## AlCuO2 (R-3m): volume per atom as a function of strain along [0001] under uniaxial stress

The question is at which strain along [0001] under uniaxial stress the volume per atom of AlCuO2 (R-3m) reaches 9.610 Å³, within 0.009 Å³. Calculations with LDA in VASP answer it. Only the settings -2, -1, 0, +1 and +2 % are available for runs.

A first calculation at 0 % yields 9.656 Å³. The value so far is too high. It is known that stretching a crystal usually gives it more volume. The next setting is chosen on the side this points to. That setting is −1 %. It gives 9.612 Å³. This lies within the tolerance, and the search ends.